We want the share of Ti replaced by Zr at which TiB2 (P6/mmm) has an entropy at 298 K of 11.0 J/(K·mol of atoms), give or take 0.1 J/(K·mol of atoms). The runs below use PBEsol in VASP. For this one, runs can be done at 0, 33.3, 66.7 and 100 % and nowhere in between.

I started at 100 %, which gives 11.6 J/(K·mol of atoms). Too high on the first try, and that try was already at one end of the range. So the remaining candidates all lie on one side, and the next run uses 66.7 %, giving 11.0 J/(K·mol of atoms). That is within the tolerance, so the search stops here.